Which strain along [001] under uniaxial stress brings the band gap of CaF2 (fluorite) to 7.220 eV, give or take 0.010 eV? The answer comes from revPBE+D3(BJ) calculations in CP2K. Results are available for 0, +1, +2 and +3 %, and nowhere in between.

The first run, at 0 %, gives 7.346 eV. A first run at the edge of the range gave a value that was too high. Because settings remain on one side only, +2 % is tried next. It gives 7.220 eV. That result is close enough to 7.220 eV, and the search stops after two runs.